### Searching crystals that contain boron for a chosen Debye temperature

The question was which of 14 crystals that contain boron had a Debye temperature of 362 K, within 30 K. We calculated the Debye temperature one candidate at a time, with PET-MAD-S 1.6 in UPET.

For every candidate the mean atomic mass was on hand from the start, listed in the table below.

\begin{tabular}{lrr}
\hline
candidate & structure & mean atomic mass (u) \\
\hline
LiBC5 & Amm2 & 11.1 \\
In4B4As3P5 & Pmm2 & 55.1 \\
ZrBN2Cl & I-4m2 & 33.1 \\
HfVB2 & Pmc2\_1 & 62.8 \\
BaB6 & Pm-3m & 28.9 \\
WMoB4 & P-6m2 & 53.8 \\
Al2B4P5N & Cm & 22.2 \\
B3P2N & P3m1 & 18.1 \\
Ga5BP6 & Cm & 45.4 \\
AlInBAs3 & Cm & 62.9 \\
GaBP2 & R3m & 35.6 \\
Al3B2Sb3As2 & R3m & 61.8 \\
B2PN & R3m & 16.7 \\
AlB2P3 & I-4m2 & 23.6 \\
\hline
\end{tabular}

Earlier results for crystals that contain boron showed that those with a higher mean atomic mass mostly had a lower Debye temperature. We used that to guide the choice.

Our first calculation was for Ga5BP6 and gave a Debye temperature of 481 K. With the result above the target, we chose WMoB4, which had a higher mean atomic mass at 53.8 u, and got 701 K. WMoB4 broke the rule of thumb and moved away from the target, so more than mean atomic mass was at play. The search went on. To bring the value down, the next pick had a higher mean atomic mass. It was HfVB2, whose mean atomic mass was 62.8 u, and the result was 642 K. It was too high, so we went for a crystal with a higher mean atomic mass. That was AlInBAs3, at 62.9 u, and it came out at 366 K. This was the crystal we wanted, so we stopped there.